AlGa2P3 (Cm): pressure required for a given density

The aim was to find the pressure at which the density of AlGa2P3 (Cm) reached 3.62 g/cm³, within 0.01 g/cm³. This was determined by calculations with PBEsol+D3 in GPAW 26.7.0. Calculations could be carried out only at 0, 1, 2, 3 and 4 GPa.

Starting at 4 GPa, the calculation returned 3.68 g/cm³. The value so far was too high. Since pressure raises the density, the next run used 3 GPa, which gave 3.65 g/cm³.

A linear estimate from the last two runs gave about 2.0 GPa, and the calculation was therefore made at 2 GPa, the nearest setting, yielding 3.61 g/cm³. This lay within the tolerance, and no further settings were tried.

The runs described above are listed below in the order in which they were made.

\begin{tabular}{lr}
\hline
pressure (GPa) & density (g/cm³) \\
\hline
4 & 3.68 \\
3 & 3.65 \\
2 & 3.61 \\
\hline
\end{tabular}